Target: a product of resistivity and mean free path of 5.293 ×10⁻¹⁶ Ω m², give or take 0.300 ×10⁻¹⁶ Ω m². Candidates: 8 crystals that contain zinc. Method: PBEsol in GPAW, one crystal per run. Known Fermi velocities of the candidates, from earlier calculations:

```
candidate     structure  mean Fermi velocity (×10⁵ m/s)
NbZn3        Cu3Au type                           5.576
ZnCu               Pmma                          11.626
BaZn          CsCl type                           6.384
ZnAl              Fd-3m                          13.348
LaZnAl            P-6m2                           3.133
TiZn3             Fm-3m                           3.581
ZnInGe     half-Heusler                           9.330
ZnNiCu2          P4/mmm                           6.623
```

In earlier results for crystals that contain zinc, Fermi velocity and product of resistivity and mean free path mostly move in opposite directions: a higher Fermi velocity, a smaller product of resistivity and mean free path. That tells us where to look.

We start with ZnInGe, which gives 8.625 ×10⁻¹⁶ Ω m². Too high, so we go to a higher Fermi velocity: ZnAl (13.348 ×10⁵ m/s), which gives 5.321 ×10⁻¹⁶ Ω m². That matches the target of 5.293 ×10⁻¹⁶ Ω m², so this crystal is the one, found after two runs.